For ZrNbF6 (Fm-3m), we want a density of 3.603 g/cm³ (within 0.020 g/cm³) and ask which biaxial strain in the (001) plane gives it. Calculations with PBEsol in VASP 6.6.1 were used to find out. The calculations could be done at -3, -1.5, 0, +1.5 and +3 % only.

The first run, at 0 %, gives 3.510 g/cm³. So far the value is too low. We know that stretching a crystal usually lowers its density, so the next step was −1.5 %, which gave 3.609 g/cm³. We stopped here, since this result is within the tolerance. In total the search took two runs. If we interpolate between our runs, the value would be exactly 3.603 g/cm³ at roughly −1.41 %.